**Biaxial strain in the (001) plane as a handle on the volume per atom of ZrCS (C2/m)**

What we want is the biaxial strain in the (001) plane at which ZrCS (C2/m) has a volume per atom of 15.78 Å³, give or take 0.04 Å³. To find it, we run PBE calculations in CP2K. Here the choice is fixed in advance: a run is possible at -2, -1, 0, +1 and +2 % and at no other setting.

First we try 0 %, which gives 15.35 Å³.

So far the result is too low. We know that stretching a crystal usually gives it more volume. That points us to +2 %, which comes out at 15.77 Å³.

Close enough to 15.78 Å³, and the search ends after two runs.